I tried to determine the biaxial strain in the (001) plane at which Cu3Ag3Sn2 (Pmm2) reaches a mean nearest-neighbour distance of 2.738 Å, allowing a deviation of 0.001 Å. All runs were done with PBEsol in VASP 6.6.1. The settings available to me were -1, 0, +1 and +2 %, and no others.

I began with a run at +2 %, which gave 2.757 Å. The value so far was too high. Since stretching a crystal usually moves its atoms apart, I moved to 0 %, which gave 2.749 Å. That step was in the right direction, though not large enough, so I kept going to −1 %. There I got 2.738 Å. The result is within the tolerance, which ended the search after three runs.